This section determines the pressure for which the volume per atom of ZrWO5 (I4mm) is 18.731 Å³ within 0.050 Å³. All runs use PBE in CP2K. Runs are available at 0, 1.5, 3, 4.5 and 6 GPa and at no intermediate or further settings.

The first run, at 4.5 GPa, gives 18.970 Å³.

The result so far is too high. Since pressure lowers the volume per atom, the next run used 6 GPa, which gave 18.734 Å³. This is sufficiently close to the target of 18.731 Å³, so the search ends after two runs.